I am looking for a crystal among 15 crystals that contain tantalum whose formation energy is −0.6223 eV/atom, give or take 0.1000 eV/atom. Each candidate is calculated separately with PBE in VASP.

From earlier calculations I already have the mean nearest-neighbour distance of every candidate. They are listed here.

```
candidate,structure,mean nearest-neighbour distance (Å)
HfTaNb2Si4,Pmmm,2.62
ZrTa3Ge4,Pmm2,2.75
TaBrO2,P4/mmm,2.12
HfTa2N3,P-6m2,2.25
TaVTe5Se3,P1,2.73
Ta4NbWC6,P3m1,2.22
ScTaO4,Pbcn,1.99
TaWC2,Pmm2,2.22
Ba2Ta2O7,Fd-3m,2.13
LiTa2HO6,R3,1.78
TaAl2Ru3,P4/mmm,2.64
TaPt4MoSi6,Pm,2.46
K2TaBiO6,Fm-3m,2.19
TaWMo2N4,Pmm2,2.18
Ta2InC,P6_3/mmc,2.40
```

I picked the candidate using earlier results for crystals that contain tantalum, where the formation energy is mostly higher when the mean nearest-neighbour distance is larger.

Starting with HfTaNb2Si4, I obtain a formation energy of −0.3417 eV/atom. That is too high, so the next candidate should have a smaller mean nearest-neighbour distance. I chose TaPt4MoSi6, whose mean nearest-neighbour distance is 2.46 Å. It gives −0.6262 eV/atom. This crystal meets the criterion, so I stopped after two runs.